We search 11 point defects in crystals that contain tungsten for one with a substitution energy of 3.97 eV to within 0.20 eV, computing each candidate in turn with r2SCAN in VASP. The table lists the change in volume per atom for every candidate, taken from previous calculations.

| candidate | crystal structure | defect | change in volume (%) |
|---|---|---|---|
| BaWO4 | I4_1/a | Nb-doped, cell of 24 atoms | 0.26 |
| HfTiW2O8 | Cmmm | N-doped, cell of 24 atoms | 0.07 |
| WMo2 | CdI2 type | Cr-doped, cell of 27 atoms | -0.98 |
| WSnO4 | P2_13 | Al-doped, cell of 24 atoms | -1.11 |
| WMoSi3Ge | P4mm | Pb-doped, cell of 24 atoms | 6.16 |
| Ta2W | P4/mmm | Hf-doped, cell of 24 atoms | 0.80 |
| TiAl6W | C2/m | In-doped, cell of 24 atoms | 2.07 |
| WP2 | Cmc2_1 | S-doped, cell of 36 atoms | 0.00 |
| WMoO6 | P4mm | Cr-doped, cell of 32 atoms | -1.28 |
| W2C | P-31m | S-doped, cell of 27 atoms | 3.12 |
| NbWC | P4/nmm | Ta-doped, cell of 24 atoms | -0.10 |

The choice of the next candidate follows a trend seen in earlier results for point defects in crystals that contain tungsten: a larger change in volume per atom mostly accompanies a higher substitution energy.

The first candidate is Nb-doped BaWO4, with a substitution energy of 1.21 eV. To raise the result, the search moves to a larger change in volume per atom with S-doped W2C (3.12 %), which gives 2.24 eV. This is too low, so a crystal with a larger change in volume per atom follows: Pb-doped WMoSi3Ge, with 6.16 %. It gives 8.03 eV. Outcome of the search: no match. The guiding rule and the data so far call for a change in volume per atom between 3.12 % and 6.16 %. No untried candidate lies in this window. Across three runs, the closest value, 2.24 eV, was obtained for S-doped W2C.